Our search covers 13 crystals of space group C2. The target is a band gap of 2.5 eV with a tolerance of 0.2 eV. Each step is one calculation with MS2 in VASP 6.6.1. A different method, r2SCAN, was used to relax the structures first.

Each candidate comes with a known mean atomic mass, as listed here.

| candidate | mean atomic mass (u) |
|---|---|
| Cd2HgTeSeS | 110.7 |
| Mg2Hg2GePb3As8 | 109.0 |
| Ti3MoSi2C6 | 30.6 |
| AlGa2In2P5 | 55.1 |
| Si2SnO6 | 30.1 |
| Mg2Hg2Ge3PbAs8 | 92.1 |
| WSnO5 | 54.6 |
| Zr2HfTiSi4Ge4 | 67.6 |
| Li4TiCO6 | 15.3 |
| SnSeS | 76.6 |
| Si2GeO6 | 25.0 |
| Cd4Ge3SnAs8 | 86.6 |
| Cd4GeSn3As8 | 92.4 |

In earlier results for crystals of space group C2, crystals with a higher mean atomic mass mostly show a smaller band gap. The choice of candidate follows this trend. Our first calculation is for Si2SnO6. The band gap is 3.8 eV. We are above the target, so the next crystal should have a higher mean atomic mass. WSnO5 fits, with 54.6 u, and gives 2.5 eV. The calculation for WSnO5 gives 2.5 eV, which is close enough. This is the answer.